We searched for the share of Ti replaced by Hf at which the elastic constant C13 of TiB2 (P6/mmm) equals 128.36 GPa to within 1.00 GPa. All runs used PBEsol as implemented in VASP 6.6.1. The accessible settings are restricted to 0, 25, 75 and 100 %.

The first run, at 0 %, gave 108.14 GPa.

At the end of the range, the first run fell short of the target. This leaves only settings on one side as candidates. We therefore turn to 75 %. It gives 128.56 GPa.

This meets the tolerance. In total, the search required two runs.

Between the runs, the value of 128.36 GPa would be reached at roughly 74.3 %.